Which pressure gives HfAu2 (I4/mmm) a volume per atom of 18.197 Å³, within 0.040 Å³? Calculations with MACE-MPA-0, carried out in MACE, settle this. No settings other than 0, 2, 4 and 8 GPa can be run.

The initial run is made at 0 GPa and gives 18.679 Å³. So far the value is too high. The relevant fact is that pressure lowers the volume per atom. Accordingly, 4 GPa is tried next. Its result is 18.212 Å³. This lies within the tolerance of the target, and the search ends.